For AgW (Cmmm), we seek the pressure at which the volume per atom comes to 16.4 Å³ within 0.1 Å³, using EAM calculations in LAMMPS. Calculations are available only at 0, 2.5, 5 and 7.5 GPa, so the answer must be chosen from these settings.

A first calculation at 0 GPa yields 17.0 Å³. The value so far is too high. Since pressure lowers the volume per atom, the next run uses 5 GPa, which gives 16.6 Å³. A linear estimate from the last two results puts the target at about 7.5 GPa, so the run is made at 7.5 GPa, the closest setting available, and gives 16.4 Å³. This meets the target of 16.4 Å³ within the tolerance, and no further runs are needed.